Among 12 films that contain nickel, one with a density of states near the Fermi level of 0.50 states/eV per atom within 0.03 states/eV per atom is sought. The calculations use PBEsol in Quantum ESPRESSO, one candidate at a time.

Each candidate's mean nearest-neighbour distance, taken from earlier calculations, appears in the following table.

| candidate | crystal structure | film | mean nearest-neighbour distance (Å) |
|---|---|---|---|
| NiSi(100) | Pnma | 7.7 Å | 2.2611 |
| NiMo3(111) | Cu3Au type | 8.8 Å | 2.6358 |
| YNi2B2C(100) | I4/mmm | 3.5 Å | 1.7972 |
| Co2NiCu2(001) | Immm | 18.6 Å | 2.4269 |
| Hf2NiRu(110) | P4/mmm | 6.7 Å | 2.6660 |
| Al4Ni3Pt(100) | Cmmm | 5.8 Å | 2.4219 |
| MnNi3(111) | Cu3Au type | 8.1 Å | 2.4457 |
| Fe3Ni(111) | Cu3Au type | 4.0 Å | 2.4642 |
| FeNiB(110) | Fmmm | 5.3 Å | 2.0390 |
| NiGe(11-20) | R-3m | 7.0 Å | 2.4044 |
| LaNi2As2(100) | P4/nmm | 6.3 Å | 2.4723 |
| NiPd3(001) | C2/c | 8.8 Å | 2.5880 |

Guiding the choice is a rule from earlier results for films that contain nickel: a larger mean nearest-neighbour distance mostly comes with a higher density of states near the Fermi level.

Starting with NiGe(11-20), the calculation gives 0.64 states/eV per atom.

Too high. Next is NiSi(100), whose mean nearest-neighbour distance of 2.2611 Å is smaller, with a result of 0.58 states/eV per atom.

From the last two results, a straight line points to a mean nearest-neighbour distance of about 2.0700 Å. Closest to that is FeNiB(110), with 2.0390 Å, which gives 0.74 states/eV per atom.

This moved away from the target. Clearly mean nearest-neighbour distance is not the only factor, as FeNiB(110) shows, and the search continues. Since the result is above the target, YNi2B2C(100) is chosen next for its smaller mean nearest-neighbour distance of 1.7972 Å. Its result is 0.51 states/eV per atom.

With this result the crystal that was looked for has been found.